Among 15 crystals that contain nitrogen, which one reaches a minimum direct gap of 3.793 eV, within 0.200 eV? Candidates are calculated one by one with LDA in PySCF 2.15.1. The crystal structures had been relaxed with rev-vdW-DF2 before these calculations. Below is the mean atomic mass of each candidate, which is known in advance.

```
candidate    structure  mean atomic mass (u)
AlIn2B3N6          P-6                  31.1
BN         zinc blende                  12.4
GaB5P3N3         P-6m2                  21.6
BN                 R3m                  12.4
B2PN             P-6m2                  16.7
AlB5N6              Cm                  13.8
BN           rock salt                  12.4
GaN              P-6m2                  41.9
B2AsN            P-6m2                  27.6
BN                Fmm2                  12.4
Al3B3PN5          P3m1                  17.9
BN               P-6m2                  12.4
AlN              P-6m2                  20.5
InBN2             Pmmn                  38.4
AlBN2             Pmmn                  16.5
```

To pick the next candidate, it helps that earlier results for crystals that contain nitrogen show the minimum direct gap mostly falling as the mean atomic mass rises: a higher mean atomic mass tends to mean a smaller minimum direct gap. The first candidate is GaB5P3N3, and its minimum direct gap comes out as 0.599 eV. Too low. Moving to a lower mean atomic mass, the next candidate is BN (zinc blende) at 12.4 u, giving 8.679 eV. A straight line through the last two results puts the target at a mean atomic mass of about 18.0 u. Of those left, Al3B3PN5 comes nearest (17.9 u), and it gives 0.302 eV. Drawing a straight line through the last two points, the target sits near a mean atomic mass of 15.6 u. The closest remaining candidate is AlBN2 at 16.5 u, which gives 3.752 eV. It falls within the tolerance, so the crystal has been found.